## Searching films that contain gallium for a wanted electron affinity

The search covers 11 films that contain gallium. Target: an electron affinity of 2.48 eV, within 0.07 eV. Each run is one HSE06 calculation in VASP for one candidate. The atomic positions and cells were first relaxed with PBE. We already know the band gap of every candidate from earlier calculations. Here they are.

| candidate | crystal structure | film | band gap (eV) |
|---|---|---|---|
| GaIn2As2P(11-20) | P3m1 | 6.3 Å | 1.156 |
| AlGa2SbP2(11-20) | P3m1 | 6.1 Å | 0.881 |
| AlGaSbAs(11-20) | R3m | 8.5 Å | 1.536 |
| Al2Ga2SbAs3(11-20) | R3m | 10.4 Å | 1.312 |
| AlGa2Sb2As(010) | Imm2 | 4.3 Å | 1.759 |
| ScGaO3(100) | C2/m | 12.7 Å | 5.139 |
| Ga3As2P(010) | Imm2 | 12.0 Å | 1.721 |
| Cs2GaAgCl6(11-20) | P-3m1 | 14.8 Å | 3.679 |
| GaInSb2(11-20) | P3m1 | 4.5 Å | 1.951 |
| GaP(110) | zinc blende | 5.8 Å | 1.121 |
| GaInAs2(11-20) | P3m1 | 8.4 Å | 1.749 |

In films that contain gallium, band gap and electron affinity mostly move in opposite directions: a larger band gap goes with a smaller electron affinity. Earlier results show this, and we use it here.

For GaInAs2(11-20), the first candidate, the electron affinity is 3.75 eV.

The result is above the target. Next: a crystal with a larger band gap, namely Cs2GaAgCl6(11-20) (3.679 eV). Result: 2.92 eV.

From a straight line through the two most recent points, a band gap of about 4.702 eV is expected to meet the target. Among those left, ScGaO3(100) (5.139 eV) is nearest, and its result is 2.48 eV.

So the search ends with this crystal, close enough to 2.48 eV.